# Searching among crystals that contain aluminium for a crystal with a chosen elastic constant C11

Among 10 crystals that contain aluminium, one with an elastic constant C11 of 109.2 GPa within 20.0 GPa is sought. The calculations use PET-OMAD-S in UPET 0.3.1, one candidate at a time.

From earlier calculations, formation energy is already known for each candidate:

```json
[
  {"candidate": "AlGa3InN5", "structure": "R3m", "formation energy (eV/atom)": -0.61},
  {"candidate": "Al3Pt2", "structure": "P-3m1", "formation energy (eV/atom)": -0.98},
  {"candidate": "AlSb", "structure": "zinc blende", "formation energy (eV/atom)": -0.12},
  {"candidate": "ScAlN2", "structure": "P4/mmm", "formation energy (eV/atom)": -1.57},
  {"candidate": "ScAl3N4", "structure": "Pm-3m", "formation energy (eV/atom)": -1.42},
  {"candidate": "AlIn5As3P3", "structure": "P3m1", "formation energy (eV/atom)": -0.23},
  {"candidate": "AlB2N3", "structure": "P3m1", "formation energy (eV/atom)": -1.08},
  {"candidate": "AlInTe3", "structure": "R-3", "formation energy (eV/atom)": -0.27},
  {"candidate": "Al5Sb4As", "structure": "P4/mmm", "formation energy (eV/atom)": 0.15},
  {"candidate": "AlIn2P3", "structure": "P3m1", "formation energy (eV/atom)": -0.30}
]
```

For crystals that contain aluminium, earlier results indicate that elastic constant C11 mostly falls where formation energy is higher. The search uses this to pick candidates.

1. Starting with AlB2N3, the calculation gives 552.4 GPa.
2. Since the result is too high, Al5Sb4As is chosen next for its higher formation energy of 0.15 eV/atom, and it gives 72.4 GPa.
3. Next, AlSb is chosen, since its formation energy of -0.12 eV/atom lies nearest to the 0.06 eV/atom given by a straight line through the last two results. It gives 74.4 GPa.
4. Too low. Next is AlIn5As3P3, whose formation energy of -0.23 eV/atom is lower, with a result of 107.2 GPa.

This crystal is the one that was looked for, and the search ends here.